**Finding the biaxial strain in the (010) plane that gives SiGeSn2O8 (Cmmm) a target mean nearest-neighbour distance**

At which biaxial strain in the (010) plane does the mean nearest-neighbour distance of SiGeSn2O8 (Cmmm) reach 1.8535 Å, within 0.0010 Å? We answer this with PBEsol calculations in GPAW 26.7.0. Only -1.5, -1, -0.5 and 0 % can be chosen as settings for a run.

The first run, at -0.5 %, gives 1.8615 Å. At this point the value is too high. Recall that stretching a crystal usually moves its atoms apart. Following this, we move to -1.5 %, which gives 1.8459 Å.

From the last two runs, a straight line suggests -1.01 %. We take the nearest available setting, -1 %, and obtain 1.8537 Å. That is within the tolerance, and the search ends here.